In this exercise, we look for the biaxial strain in the (0001) plane at which Ni2CuSn (R3m) has a strain normal to the plane of −1.4 %, to within 0.2 %. The calculations use PBEsol in VASP. The settings you can choose from are -2, -1, +1 and +2 %, and nothing in between can be run.

Starting at +1 %, we obtain −0.8 %.
We move to +2 %, since the value so far is too high and a crystal that is stretched in a plane usually gets thinner across it. This run gives −1.4 %.
The result is within the tolerance, and the search is finished after two runs.